## The biaxial strain in the plane normal to [001] at which Mg (hcp) reaches the wanted volume per atom

You wanted to know what biaxial strain in the plane normal to [001] brings the volume per atom of Mg (hcp) to 22.60 Å³, give or take 0.03 Å³. I ran PBEsol calculations in the unnamed code to find out. I should mention that I'm limited to -4.7, 0, +0.18 and +0.53 %, and runs at any other setting aren't possible.

A first calculation at 0 % came out at 22.53 Å³.

So far the value had come out too low. As stretching a crystal usually gives it more volume, the sensible next step was +0.18 %, and that run gave 22.60 Å³.

That falls within the tolerance, so no further runs were needed.